The task is to find the biaxial strain in the (100) plane at which WO3 (P4/nmm) has a volume per atom of 13.792 Å³, to within 0.010 Å³. Calculations with PBEsol, performed in Quantum ESPRESSO 7.5, provide the answer. Runs are available at -1.5, -1, -0.5 and 0 % and at no other settings.

We begin at -1.5 % and obtain 13.712 Å³. It is known that stretching a crystal usually gives it more volume. With the present value too low, the search therefore continues with -1 %, and the result is 13.788 Å³. The result falls within the tolerance, and the search stops after two runs.